Using r2SCAN in VASP, the density is calculated for candidates from 10 crystals that contain indium in turn until one lies within 0.1 g/cm³ of 8.1 g/cm³. The mean atomic mass is already known for every candidate and is listed below.

```
candidate        structure  mean atomic mass (u)
InBAs2                 R3m                  68.9
In3WMo2O12            C2/m                  50.7
Al4Ga3InN8              Cm                  34.0
InNiSb        half-Heusler                  98.4
In5As4P              I-4m2                  90.5
Al3In3Sb4As2          P3m1                  88.5
Mg10InTl                C2                  46.9
GaInP2                R-3m                  61.6
Al3InP4              I-42m                  40.0
InB4Sb5                 Cm                  76.7
```

Earlier results for crystals that contain indium show that those with a higher mean atomic mass mostly have a higher density. This guides the choice of the next candidate. The first candidate is GaInP2, with a density of 5.5 g/cm³. Below target. Next is InNiSb, chosen for its higher mean atomic mass (98.4 u), with the result 8.1 g/cm³. The value falls inside the tolerance. This is the crystal the search was for.